Among 16 crystals that contain silicon, one with a band gap of 6.431 eV (tolerance 0.200 eV) is sought. Candidates are calculated one by one using PBE+D3 in CP2K. Structures used here come from an earlier relaxation with PBE.

Candidates and their known mean atomic masses:

```
candidate  structure  mean atomic mass (u)
Si2GeP4       P2_1/m                  36.1
Si2P2O        I4/mmm                  26.8
SiCO4             Cc                  17.3
ZnSiN2          P3m1                  30.4
SiO2        fluorite                  20.0
Si3SnC4          R3m                  31.4
Al2Si      CdI2 type                  27.3
SiGeO4          P2_1                  27.5
ZnSiN2        P2_1/c                  30.4
SrSi2       I4_1/amd                  47.9
Sr6SiGeO2       Pmma                  65.8
Si2GeC        Pmc2_1                  35.2
Sr6SiGeO2       Imm2                  65.8
SiO2        P4_12_12                  20.0
SrAl2Si2       P-3m1                  39.6
Zn2SiGeN4       P2_1                  35.9
```

The choice of candidates follows a trend seen earlier for crystals that contain silicon. Where the mean atomic mass is higher, the band gap is mostly smaller.

1. First candidate: ZnSiN2 (P3m1). Calculated band gap: 0.628 eV.
2. The result is too low. SiO2 (fluorite), with a lower mean atomic mass (20.0 u), follows and gives 1.689 eV.
3. The value falls short of the target. Next is SiCO4, which has a lower mean atomic mass (17.3 u). Result: 6.441 eV.

The search ends here with this crystal. Total: three runs.